Which pressure gives CaF2 (fluorite) a mean nearest-neighbour distance of 2.342 Å, within 0.003 Å? We answer this with r2SCAN calculations in VASP 6.6.1. We treat the settings as a discrete list: 0, 2, 4 and 8 GPa. A run at any value outside this list is not possible.

We begin at 0 GPa, which gives 2.357 Å.

The value so far is too high. Since pressure usually brings the atoms closer together, we move to 4 GPa, which gives 2.326 Å.

If we draw a straight line through the last two results, it hits the target near 1.9 GPa. At 2 GPa, the nearest setting, we obtain 2.341 Å.

We are now within the tolerance, so no further run is needed. The search takes three runs in total.

All runs from the steps above appear below, listed in the order we made them.

```
pressure (GPa)  mean nearest-neighbour distance (Å)
0                                             2.357
4                                             2.326
2                                             2.341
```